**Which of the crystals that contain niobium has the mean nearest-neighbour distance I want?**

Which of 13 crystals that contain niobium has a mean nearest-neighbour distance of 2.1258 Å, within 0.0300 Å? I calculated the mean nearest-neighbour distance with PBE in CP2K 2026.2, one candidate at a time.

The table gives the mean atomic mass of each candidate, which I knew beforehand:

| candidate | mean atomic mass (u) |
|---|---|
| NbB (Cmcm) | 52 |
| Na2NbBiO6 (R-3) | 44 |
| Zr2HfNbN4 (P-6m2) | 64 |
| K6NbAsSe8 (R3) | 65 |
| NbW2Mo (P4mm) | 139 |
| Li2Nb2PbO7 (I4/mmm) | 43 |
| Hf2NbVSi4 (Pmmm) | 77 |
| Hf2TiNbSi4 (Pmmm) | 76 |
| NbIr3 (Cu3Au type) | 167 |
| TaNbSe5 (Pmn2_1) | 96 |
| NbSF2 (P4/mmm) | 41 |
| TaNb3As2N2 (Pmm2) | 80 |
| NbAs (NiAs type) | 84 |

Among crystals that contain niobium, earlier results suggest that a higher mean atomic mass mostly goes with a larger mean nearest-neighbour distance. That gave me a way to choose.

I began with TaNbSe5 and got 2.4030 Å. The result is above the target, so I picked NbB, whose mean atomic mass is lower at 52 u. It gives 2.1525 Å. That value is what I was looking for, so the search ends with this crystal.